The task: find the biaxial strain in the (0001) plane at which W2Te2SeS (P3m1) has an effective hole mass of 0.70 mₑ, give or take 0.03 mₑ. Each trial is an r2SCAN+D3(BJ) calculation run in VASP 6.6.1. For this exercise, a calculation can be done at -3, -1.5, 0 and +1.5 %, but not in between or beyond these values.

At 0 %, the first calculation gives 0.80 mₑ. That is too high. From one run we cannot tell which way to go, so we try +1.5 % next. It gives 0.70 mₑ. That is within the tolerance of the target, so no further runs are needed.